Which of 11 crystals of four elements has a band gap of 3.12 eV, within 0.10 eV? We calculate the band gap with r2SCAN in the unnamed code, one candidate at a time.

Earlier calculations give the formation energy of each candidate, as the following table lists.

```
candidate     structure  formation energy (eV/atom)
Cs3RbPt2Cl12      P-4m2                      -1.518
CdHClO           P6_3mc                      -1.286
Ni2CuAgSn4         P2/m                      -0.072
Mg2HfTiO6            R3                      -3.325
Mg2Zn2HgSe5       I-4m2                      -0.961
ScNb2VB4           Amm2                      -0.704
Sr2TiPbO6          I4/m                      -2.658
Na6AgAuO4          Cmmm                      -1.159
Ga2Ag2TeSe3          C2                      -0.483
Nb2VWO8            Cmm2                      -2.624
ZrHfTa2Si2         Fmm2                      -0.703
```

The choice of the next candidate follows a trend seen in earlier results for crystals of four elements: a higher formation energy mostly comes with a smaller band gap.

For Na6AgAuO4, our first candidate, the calculation yields 2.11 eV. Too low a value calls for a lower formation energy. With -1.286 eV/atom, CdHClO fits, and its calculation yields 3.12 eV. This is the crystal the search looks for, and the search ends after two runs.